The question addressed here is which of 10 crystals that contain niobium has a density of states near the Fermi level of 0.95 states/eV per atom, within 0.02 states/eV per atom. The density of states near the Fermi level is calculated with rSCAN in GPAW, one candidate at a time. Prior to these calculations, all structures were relaxed with r2SCAN.

For all candidates, the mean atomic mass is available beforehand. The values are as follows.

| candidate | mean atomic mass (u) |
|---|---|
| NbMo5 (P4/mmm) | 95.44 |
| TaNbCo6 (P-6m2) | 78.43 |
| TaNbW2 (Pmmm) | 160.38 |
| Hf3Nb3C4 (P3m1) | 86.22 |
| TaNbWMoN4 (Pmm2) | 76.21 |
| NbAu (P4/nmm) | 144.94 |
| NbPt (CsCl type) | 143.99 |
| Nb3Sn (Cu3Au type) | 99.36 |
| NbB2 (P6/mmm) | 38.18 |
| NbPt (R-3m) | 143.99 |

Earlier results for crystals that contain niobium show that those with a higher mean atomic mass mostly have a higher density of states near the Fermi level. This guides the choice of candidates.

The search begins with Hf3Nb3C4, which gives 0.59 states/eV per atom. Since the value is too low, a candidate with a higher mean atomic mass follows, namely NbPt (CsCl type) with 143.99 u. The calculation gives 1.46 states/eV per atom. A straight line through the last two results puts the target at a mean atomic mass of about 110.12 u. Of the remaining candidates, Nb3Sn comes nearest (99.36 u), and it gives 0.95 states/eV per atom. Having reached the target after three runs, the search ends with this crystal.